Finding a target mean nearest-neighbour distance among crystals that contain tellurium

Which of 11 crystals that contain tellurium has a mean nearest-neighbour distance of 2.956 Å, within 0.020 Å? The mean nearest-neighbour distance is calculated for one candidate at a time with PET-OMat-S+D3(BJ) in UPET 0.3.1.

Each candidate is listed below with its mean atomic mass, which is already known.

\begin{tabular}{lr}
\hline
candidate & mean atomic mass (u) \\
\hline
Al7GaTe4Se4 (R3m) & 67.8 \\
Cd3HgTeSe2S (Cm) & 106.9 \\
YBiTeO2 (I4mm) & 91.5 \\
Al6Ga2Te2Se3S3 (P3m1) & 55.6 \\
BiTe (P-3m1) & 168.3 \\
Tl2Te5 (I4/m) & 149.5 \\
MnBi2Te2Se2 (R3m) & 126.6 \\
In2TeSe (R3m) & 109.1 \\
LiScTe2 (R3m) & 76.8 \\
As2Te2Se (R-3m) & 96.8 \\
Bi4Te3S3 (R3m) & 131.5 \\
\hline
\end{tabular}

Earlier results for crystals that contain tellurium show that a higher mean atomic mass mostly goes with a larger mean nearest-neighbour distance. This guides the choice of candidates. First candidate: LiScTe2, with a mean nearest-neighbour distance of 2.707 Å. The value falls short. Moving to a higher mean atomic mass, the next candidate is MnBi2Te2Se2 (126.6 u). It gives 2.872 Å. The last two points, joined by a straight line, reach the target near a mean atomic mass of 152.0 u. Tl2Te5 is the nearest candidate left (149.5 u). It gives 2.946 Å. This crystal is the one sought. The search ends.